To find the strain along [0001] under uniaxial stress at which BaTiB2O6 (R-3) attains a minimum direct gap of 2.676 eV, within 0.005 eV, we performed a series of rev-vdW-DF2 calculations with CP2K. The crystal structures used in these calculations had been relaxed beforehand with PBEsol. Since runs are possible only at 0, +1, +2 and +3 %, the answer is restricted to these values.

The first calculation, at 0 %, gives 2.640 eV.

With the first run at the edge of the range giving too low a value, the search could continue in one direction only, and the run at +1 % then gave 2.675 eV. The result is thus within the tolerance, and the search concluded after two runs in total.